# Selecting from crystals of 5 elements by band gap

This search covers 14 crystals of 5 elements, and the aim is a band gap of 2.22 eV within 0.20 eV. Candidates are calculated one by one with PBE in CP2K.

Listed below is the formation energy of every candidate, as obtained in earlier calculations.

```
candidate,structure,formation energy (eV/atom)
BaCaYBiO6,F-43m,-2.300
ZnCd3Te2SeS,Pmm2,-0.537
Sc2BiSbTe4Se2,Pm,-0.748
MgHfZnSiO6,R3,-2.629
SrHfTiPbO6,I-4,-2.872
KNaLa2Ti4O12,Imm2,-3.028
Cs4CaSn2PbBr12,I4/mmm,-1.523
LaLuYScO6,R3,-3.425
LaTiAlSnO6,F-43m,-2.687
Zr3HfNb2C3N3,Pm,-1.285
ScAl2GaB2N6,Cm,-0.969
BaSrRuPbO6,I-4,-1.734
YScAlInO6,R3,-2.817
HfSiGePbO8,P2,-1.970
```

Among crystals of 5 elements, a higher formation energy has mostly gone with a smaller band gap in earlier results. The choice of candidates follows this trend. First in line is BaSrRuPbO6, whose band gap is 0.00 eV. This is too low, so a crystal with a lower formation energy is next: KNaLa2Ti4O12, with -3.028 eV/atom. It gives 2.04 eV. After two runs, KNaLa2Ti4O12 reaches 2.04 eV and so meets the target of 2.22 eV.